**Matching a set value of volume per atom in a screen of crystals of space group Amm2**

The aim was to identify, among 14 crystals of space group Amm2, a crystal whose volume per atom equals 19.3 Å³ to within 0.6 Å³. Calculations at the r2SCAN+rVV10 level were run with VASP for one candidate at a time. The following table lists the candidates together with their known mean atomic mass.

| candidate | mean atomic mass (u) |
|---|---|
| KNaTa2O6 | 52 |
| Nb3Ag2TeS6 | 68 |
| Al2B4Sb3N3 | 42 |
| GaBAsN | 42 |
| SnPbSe2 | 121 |
| SnPbSeS | 109 |
| Si5C7 | 19 |
| Al2B4P3N3 | 19 |
| Zn2SeS | 60 |
| AlBAs2 | 47 |
| Ge2SeS | 64 |
| GaB2N3 | 22 |
| Al2B4As3N3 | 30 |
| ScNbF8 | 29 |

For crystals of space group Amm2, it was found earlier that the volume per atom is mostly larger where the mean atomic mass is higher. This trend is used in selecting candidates.

The first candidate was GaBAsN, for which a volume per atom of 16.3 Å³ was obtained.

Since the last result was too low, a candidate with a higher mean atomic mass was taken. For Zn2SeS (60 u), 19.8 Å³ was obtained.

This crystal meets the tolerance and is recorded as the result of the search, which required two runs.